### Screening crystals that contain tellurium by band gap

The task: find one of 11 crystals that contain tellurium whose band gap is 1.9 eV, within 0.1 eV. We calculate candidates one by one with rSCAN in GPAW. The geometries are those relaxed with LDA, not with the method used for the values. The mean atomic mass of every candidate is already known. The table lists it.

| candidate | mean atomic mass (u) |
|---|---|
| Mg3TeS2 (P3m1) | 44.1 |
| Hg3TeS2 (P3m1) | 132.2 |
| ZnHgTeS (P3m1) | 106.4 |
| Zn2TeSe (P3m1) | 84.3 |
| Zn3CdTe4 (P-43m) | 102.4 |
| In2CdTe4 (I-4) | 121.8 |
| Ga2CdTe4 (I-4) | 108.9 |
| MgZnCdHgTe4 (I-4) | 114.1 |
| ZnHgTeS (R3m) | 106.4 |
| Zn3TeS2 (P3m1) | 64.6 |
| Hg2TeSe (P3m1) | 151.9 |

For crystals that contain tellurium, earlier results link the two properties: when the mean atomic mass is higher, the band gap is mostly smaller. We choose candidates with this in mind. We start with In2CdTe4. The result is 1.3 eV. Too low. Zn3CdTe4 has a lower mean atomic mass, 102.4 u. Its result is 1.7 eV. A straight line through the last two results puts the target at a mean atomic mass of about 92.7 u. Zn2TeSe comes nearest among those left, with 84.3 u. It gives 1.1 eV. The rule of thumb fails for Zn2TeSe. Its value moves the wrong way. The mean atomic mass explains only part of the trend. The search continues. We need a higher value, so we move to a lower mean atomic mass. Mg3TeS2 has 44.1 u and gives 1.9 eV. This crystal fits the target of 1.9 eV. We end the search here.